At which biaxial strain in the (001) plane does the volume per atom of Zr3W3C5 (Cm) reach 12.852 Å³, within 0.030 Å³? Calculations with rev-vdW-DF2 in CP2K answer this. Calculations can only be carried out at the following settings: -2, -1, 0, +1 and +2 %.

The search begins with a run at 0 %, which gives 12.509 Å³. The value so far is too low. Since stretching a crystal usually gives it more volume, the next setting to try is +1 %, which gives 12.675 Å³.

The linear estimate from the last two runs is about +2.1 %. The closest setting we can use is +2 %, and there the result is 12.843 Å³. That result is close enough to 12.852 Å³, and the search stops after three runs.

The runs described so far are summarised in the following table, in the order they were made.

```json
[
  {"strain (%)": 0, "volume per atom (Å³)": 12.509},
  {"strain (%)": 1, "volume per atom (Å³)": 12.675},
  {"strain (%)": 2, "volume per atom (Å³)": 12.843}
]
```